Using UPET 0.3.1 with PET-OMAD-S, we search for the strain along [0001] under uniaxial stress at which the mean nearest-neighbour distance of CaAl2GaAs (P3m1) comes to 2.595 Å within 0.001 Å. Runs are only possible at the following settings: -3, -2, -1 and 0 %.

Our first run is at 0 % and gives 2.608 Å. So far the value is too high. Since stretching a crystal usually moves its atoms apart, the next run moves to the side that this points to, with −1 %, and gives 2.603 Å.

From a linear estimate based on the last two runs, the target lies at about −2.6 %. Running at −3 %, the nearest available setting, yields 2.595 Å. This meets the tolerance, and the search ends here, having taken three runs in total.